At which biaxial strain in the (100) plane does the strain normal to the plane of Zn5TeSe4 (I-4m2) come to -1.54 %, within 0.20 %? This is determined here by calculations with Stillinger-Weber, carried out in LAMMPS. Runs can be performed at -2, -1, +1 and +2 %, and at no settings in between.

At -2 %, the first calculation gives a value of 1.52 %. At this point the result is too high. It is known that a crystal that is stretched in a plane usually gets thinner across it. This points the search toward +1 %, where the value is -0.76 %. From the last two runs, a linear estimate puts the target at about +2.0 %. The closest setting available is +2 %, and there the result is -1.55 %. This meets the target of -1.54 % within the tolerance, so the search stops after three runs.

For reference, the runs described so far are listed below in the order of calculation.

```
strain (%)  normal strain (%)
-2                       1.52
1                       -0.76
2                       -1.55
```